Among 13 crystals that contain tellurium, the workflow seeks one with an electronic permittivity within 0.2 of 4.5, calculating the electronic permittivity with PBEsol in VASP for one candidate at a time.

From earlier calculations, the candidates have the following values of minimum direct gap:

```
candidate   structure  minimum direct gap (eV)
Li2TeO4          Cmcm                    2.029
ZnBeTeSe         Pmm2                    1.406
Mg2TeSe         P-4m2                    1.882
ZnBeTe2          P3m1                    1.827
CsPTeH2O3          Cm                    2.671
Li2Ga2TeO3         C2                    1.929
Na2TeO4          Cmcm                    2.227
Mg2TeSe         I-42d                    2.252
BaSrTe2          R-3m                    2.014
Mg6TeSO12         R-3                    2.977
MgCdTe2         I-42d                    1.503
TeO3             R-3c                    1.359
KLiZnTe2        I-4m2                    1.587
```

For crystals that contain tellurium, the electronic permittivity is mostly lower where the minimum direct gap is larger, according to earlier results. The next candidate is chosen on this basis. Starting with Mg2TeSe (P-4m2), the result is 5.2. This is too high, so the next candidate has a larger minimum direct gap: Li2TeO4, with 2.029 eV. It gives 3.5. The linear estimate from the last two results is a minimum direct gap of about 1.943 eV. The closest candidate left is Li2Ga2TeO3, at 1.929 eV, which gives 4.4. This is the crystal being looked for. The search ends after three runs.